Calculations with EAM in LAMMPS locate the biaxial strain in the (001) plane that brings the density of FeCo (Cmmm) to 8.50 g/cm³, within 0.02 g/cm³. Results are available solely for -3, -2, -1 and 0 %.

Initially, at −3 %, the value is 8.74 g/cm³.

It is known that stretching a crystal usually lowers its density. As the value obtained so far is too high, −1 % is chosen next and yields 8.51 g/cm³. The result matches the target of 8.50 g/cm³ within the tolerance, so the search ends after two runs.